Here are 15 crystals that contain sulfur. We want one whose mean nearest-neighbour distance comes to 2.3149 Å, within 0.0300 Å. Candidates are calculated one after another with PBE+D3(BJ) in Quantum ESPRESSO 7.5.

The mean atomic mass of each candidate is known in advance, as the table shows:

\begin{tabular}{lr}
\hline
candidate & mean atomic mass (u) \\
\hline
In4TeSeS2 (R3m) & 91 \\
Se2S (C2) & 63 \\
SnSeS (P6\_3mc) & 77 \\
BiSBr (Pnma) & 107 \\
Bi2Sb2Te2Se3S (Cm) & 119 \\
CuSO3 (P2\_1/m) & 29 \\
Bi2S2O (P4/nmm) & 100 \\
Hg3SeS2 (C2) & 124 \\
ZnS (wurtzite) & 49 \\
GaIn3Se3S (P3m1) & 85 \\
In2SeS (P3m1) & 85 \\
BiSI (Pnma) & 123 \\
Ga4Te2SeS (P3m1) & 81 \\
SiS2 (I-42d) & 31 \\
CuSbS2 (Pnma) & 62 \\
\hline
\end{tabular}

Earlier results for crystals that contain sulfur show a pattern. Those with a higher mean atomic mass mostly have a larger mean nearest-neighbour distance. That helps steer the search. The first candidate is SnSeS. Its mean nearest-neighbour distance comes out at 2.6435 Å. That is too high, so the next candidate should have a lower mean atomic mass. The choice is ZnS, whose mean atomic mass is 49 u. It gives 2.3263 Å. The result falls within the tolerance. This is the crystal the search set out to find.